**Worked example: finding the strain along [0001] under uniaxial stress at which Mo2TeS3 (P3m1) reaches a chosen band gap**

Here is a search problem. For Mo2TeS3 (P3m1), at which strain along [0001] under uniaxial stress does the band gap come to 0.848 eV within 0.008 eV? The runs use G0W0@PBE in ABINIT 10.8.3. Before these calculations, the crystal structures had been relaxed with PBE+D3(BJ). The available settings are limited to -1.5, -0.75, 0, +0.75 and +1.5 %.

The first run, at 0 %, gives 0.790 eV. The result falls short, and we do not yet know which way to move. Trying -0.75 % gives 0.707 eV.

Drawing a straight line through the last two points, we expect the target near +0.52 %. We run the closest setting, +0.75 %, and get 0.823 eV. That step helped but fell short. Going on to +1.5 % gives 0.864 eV. No setting meets the target. The neighbouring settings +0.75 % and +1.5 % give results on either side of 0.848 eV, yet both miss the tolerance. Of the two, +1.5 % comes closest with 0.864 eV. Drawing a straight line between them, we would expect the target at about +1.21 %.